Searching crystals that contain beryllium for a chosen band gap

To find which of 11 crystals that contain beryllium reaches a band gap of 3.76 eV, to within 0.10 eV, the candidates go through PBEsol calculations in Quantum ESPRESSO 7.5 one at a time. Each candidate's mean nearest-neighbour distance has been calculated before. The values are as follows.

```
candidate,mean nearest-neighbour distance (Å)
Be5Hg2TeS6 (R3m),2.1881
BeAu2 (I4/mmm),2.4937
BeCdF4 (Cmmm),1.8137
Zn2BeS3 (Imm2),2.1711
MgBe (Pmma),2.5314
BeCd5 (R32),2.8735
Be2Cd4Te5Se (Pmm2),2.6034
Be4CdS5 (R3m),2.1255
HfBe5 (P6/mmm),2.2239
ZnBe2N2 (P-3m1),1.8448
ZnBeTeSe (P3m1),2.3291
```

Within crystals that contain beryllium, earlier results link a larger mean nearest-neighbour distance to a smaller band gap in most cases. That link steers the choice.

For ZnBe2N2, the first candidate, the result is 3.30 eV. The value falls short, which calls for a smaller mean nearest-neighbour distance. Next comes BeCdF4, with 1.8137 Å, and it yields 3.69 eV. This crystal meets the target, and the search stops here.